The aim is a minimum direct gap of 1.685 eV for WSeS (single layer), within 0.020 eV, and the biaxial strain in its plane needed for it is determined by calculation (r2SCAN, VASP). The runs are limited to -1.6, -0.8, 0, +0.8 and +1.6 %, and no other settings can be calculated.

A first run was made at 0 %, giving 1.796 eV. This value is too high, and from a single run the direction of the correction cannot be told, so a second run was made at +0.8 %. It gave 1.691 eV. As the target is reached within the tolerance, the search is stopped. Two runs were made in all.